The task was to find the strain along [11-20] under uniaxial stress at which the volume per atom of AlCuO2 (R-3m) reached 9.869 Å³, within 0.007 Å³. This was determined with PET-OMAD-S calculations in UPET. The available runs covered -0.75, 0, +0.75 and +1.5 %, and nothing in between or beyond.

At 0 %, the initial run yielded 9.921 Å³. The last result was too high. The next setting, -0.75 %, was chosen on the side indicated by the fact that stretching a crystal usually gives it more volume. It gave 9.873 Å³. The result met the target of 9.869 Å³ within the tolerance, so no further runs were made.